**Searching crystals that contain nickel for a target mean nearest-neighbour distance**

Among 10 crystals that contain nickel, we are looking for a mean nearest-neighbour distance of 1.9261 Å, within 0.0300 Å, calculating one candidate after another with PET-MAD-S 1.6 in UPET.

Here is the mean atomic mass of each candidate, which we already know:

| candidate | structure | mean atomic mass (u) |
|---|---|---|
| FeNiB2 | Pmn2_1 | 34.04 |
| Ni7PdSi4Ge4 | Pm | 57.51 |
| YHfCoNi | Pmc2_1 | 96.26 |
| Ni3Sn | P6_3/mmc | 73.70 |
| LiNiIO6 | P312 | 32.06 |
| Al4Ni3Pt | P4/mmm | 59.89 |
| AlNi4As3 | P-6m2 | 60.81 |
| YNiSb | half-Heusler | 89.79 |
| SrNiS3 | P6_3/mmc | 48.50 |
| YNi2P2 | I4/mmm | 53.65 |

Earlier results for crystals that contain nickel show that those with a higher mean atomic mass mostly have a larger mean nearest-neighbour distance. We use this to guide the choice. The search opens with YNi2P2. Its mean nearest-neighbour distance is 2.4003 Å. The value is too high, so we went for FeNiB2, which has a lower mean atomic mass of 34.04 u. It gives 1.9402 Å. This crystal meets the target of 1.9261 Å, which completes the search.